Searching crystals of space group P3m1 that contain bromine for a chosen formation energy

Which of 9 crystals of space group P3m1 that contain bromine has a formation energy of -0.38 eV/atom, within 0.05 eV/atom? We calculate the formation energy with PET-OMat-S in UPET, one candidate at a time.

Earlier calculations give the mean nearest-neighbour distance for every candidate, as shown in the following table.

```
candidate	mean nearest-neighbour distance (Å)
Cs3BiSbBr9	3.0633
Cu2BrCl	2.3714
ZnHgBiBr	2.7168
CuAuBr2	2.4609
Ag2BrCl	2.6589
CuAgBr2	2.5233
Cs3SbAsBr9	2.9624
Au2BrCl	2.4320
CuAu2Br2Cl	2.7258
```

Earlier results for crystals of space group P3m1 that contain bromine show that those with a larger mean nearest-neighbour distance mostly have a lower formation energy. We use this to guide the choice of the next candidate. The first candidate is Cs3SbAsBr9, with a formation energy of -1.30 eV/atom. Since the result is below the target, we look for a smaller mean nearest-neighbour distance. CuAgBr2, at 2.5233 Å, gives -0.39 eV/atom. With a result this close to -0.38 eV/atom, this crystal is the answer, found after two runs.